This brief records a search among 10 crystals of four elements for a Young's modulus of 186 GPa (tolerance 10 GPa). Each candidate is calculated in turn with VASP at the PBEsol level. Values of the volume per atom, known from earlier calculations, are listed for all candidates below.

| candidate | volume per atom (Å³) |
|---|---|
| Al3Ga2As3P2 (Cm) | 21.772 |
| Mn2GaNiN (P4/mmm) | 10.539 |
| Al3NiRhRu (P4mm) | 12.717 |
| SiSnC2O8 (Imm2) | 11.505 |
| CsTiTlCl6 (P3m1) | 27.779 |
| NaLiSi4N6 (Cm) | 10.242 |
| TiPbTeO2 (P4mm) | 19.129 |
| Ga4SbAs2P (Pm) | 23.433 |
| GaInSbP (P4mm) | 23.755 |
| Si3Ge2SnN8 (C2) | 11.004 |

The selection is guided by a trend seen in earlier results for crystals of four elements: those with a larger volume per atom tend to have a lower Young's modulus. SiSnC2O8 is calculated first. Its Young's modulus is 96 GPa. The value lies below the target. Moving to a smaller volume per atom, the next choice is NaLiSi4N6 (volume per atom: 10.242 Å³), with the result 286 GPa. A straight line through the last two results puts the target at a volume per atom of about 10.907 Å³. Of the remaining candidates, Si3Ge2SnN8 comes closest (11.004 Å³), and it gives 262 GPa. The search is concluded without success. On the evidence so far, and following the rule that directed the search, a volume per atom between 11.004 Å³ and 11.505 Å³ would be required. No candidate yet untried lies in that interval. The result nearest to it was 262 GPa, obtained for Si3Ge2SnN8.